The question here is which of 10 crystals of space group P3m1 that contain carbon has a Debye temperature of 536.22 K, within 10.00 K. The Debye temperature is calculated one candidate at a time with PET-OMAD-S in UPET 0.3.1.

To guide the choice, the table below gives the known mean atomic mass of every candidate.

| candidate | mean atomic mass (u) |
|---|---|
| TaNbC | 95 |
| HfMoC | 95 |
| Zr2VCN2 | 46 |
| Hf2VCN2 | 75 |
| NbSiGeC | 51 |
| TaNbC2 | 74 |
| Ti2VCN2 | 31 |
| NbSiC2 | 36 |
| TiWC | 81 |
| WMoSi2C4 | 48 |

For crystals of space group P3m1 that contain carbon, previous results indicate that the Debye temperature is mostly lower where the mean atomic mass is higher. This trend is used to choose candidates.

A first calculation, for Ti2VCN2, yields 858.49 K. Since the value is too high, the next candidate is TiWC, with a higher mean atomic mass of 81 u. Its result is 441.25 K. From a linear estimate through the last two results, the target lies near a mean atomic mass of 70 u. The closest remaining candidate is TaNbC2, at 74 u, which gives 534.67 K. The search is complete after three runs, with this crystal as the result.